Search among sheets that contain iodine for a crystal with a prescribed interlayer binding energy

The aim was to identify, among 10 sheets that contain iodine, a crystal whose interlayer binding energy equals 0.40 J/m² to within 0.01 J/m². Calculations at the PBE+D3(BJ) level were run with VASP for one candidate at a time. The candidates are listed below together with their layer spacing, taken from earlier calculations.

| candidate | form | layer spacing (Å) |
|---|---|---|
| Hf2IBrN2 | parallel, I over Hf | 10.077 |
| CdI2 | parallel, I over a deeper I | 6.862 |
| LaLuGeI2 | parallel, I over Lu | 10.585 |
| MgI2 | parallel, I over I | 7.518 |
| NbIN | turned 180°, I over I | 12.080 |
| Al2GePbI2 | parallel, I over Al | 12.019 |
| Ce2TeI2 | parallel, I over Ce | 10.964 |
| Cd2AsI | turned 180°, I over As | 7.900 |
| Zn2PI | turned 180°, I over P | 7.562 |
| PbI2 | parallel, I over I | 7.880 |

Since, for sheets that contain iodine, a larger layer spacing has mostly been accompanied by a higher interlayer binding energy in earlier results, candidates are chosen with this in view.

The search was started with MgI2. Its interlayer binding energy was found to be 0.14 J/m².

Since the last result was too low, a candidate with a larger layer spacing was taken. For NbIN (12.080 Å), 0.40 J/m² was obtained.

This crystal is therefore the one that was sought, and the search is ended.